Minimum direct gap across crystals that contain antimony: a targeted search

The question is which of 8 crystals that contain antimony reaches a minimum direct gap of 2.01 eV to within 0.07 eV. Candidates are calculated one after another with rSCAN in GPAW 26.7.0. Geometries were taken from a prior relaxation with rev-vdW-DF2. For each candidate the mean atomic mass is known in advance. The table gives these values.

| candidate | mean atomic mass (u) |
|---|---|
| BiSbTe2Se (R3m) | 133 |
| Ge2BiSbTe5 (P3m1) | 124 |
| ScGe2SbTe5 (P3m1) | 106 |
| Ge2Sb2Te5 (P-3m1) | 114 |
| GeBi3SbSe7 (P3m1) | 115 |
| LiSbO2 (P4mm) | 40 |
| ScGe2SbSe5 (P3m1) | 79 |
| AlSbO3 (P4mm) | 39 |

For crystals that contain antimony, previous results show that the minimum direct gap is mostly smaller where the mean atomic mass is higher. The next candidate is chosen with this in mind.

Candidate 1: GeBi3SbSe7. Result: 0.37 eV.

Below target. Next: AlSbO3, lower mean atomic mass (39 u). Result: 2.34 eV.

Since the value lies above the target, LiSbO2 is chosen for its higher mean atomic mass of 40 u. Its result is 1.98 eV.

LiSbO2 meets the target of 2.01 eV with 1.98 eV, after three runs.